I looked for the pressure at which the volume per atom of Mg3Cd3Sb4 (P-42m) comes to 28.955 Å³, within 0.200 Å³, using PET-MAD-S 1.6 in UPET. The setup allows runs at 0, 1.5, 3 and 6 GPa and at no other settings.

The first run, at 0 GPa, gives 29.859 Å³. The value so far is too high. Since pressure lowers the volume per atom, the next run was 1.5 GPa, which gave 28.876 Å³.

That is close enough to 28.955 Å³, so no further runs are needed. Interpolated between the runs, the value 28.955 Å³ falls at about 1.38 GPa.